We want the biaxial strain in the (11-20) plane at which GaN (wurtzite) has a density of 5.96 g/cm³, within 0.01 g/cm³. To find it, runs are made with PBE+D3(BJ) in CP2K 2026.2. Only the settings 0, +1.2, +2.4 and +3.6 % are available for calculation.

At +2.4 %, the starting point, the result is 5.76 g/cm³. The current value is too low. It is known that stretching a crystal usually lowers its density, so the appropriate next step is +1.2 %, for which the value is 5.86 g/cm³. The last two points, joined by a straight line, reach the target at about 0.0 %. The closest available setting, 0 %, gives 5.96 g/cm³. The value lies inside the tolerance, so the search finishes with three runs.

All of the runs set out above are collected in the following table, in the order in which they were made.

| strain (%) | density (g/cm³) |
|---|---|
| 2.4 | 5.76 |
| 1.2 | 5.86 |
| 0 | 5.96 |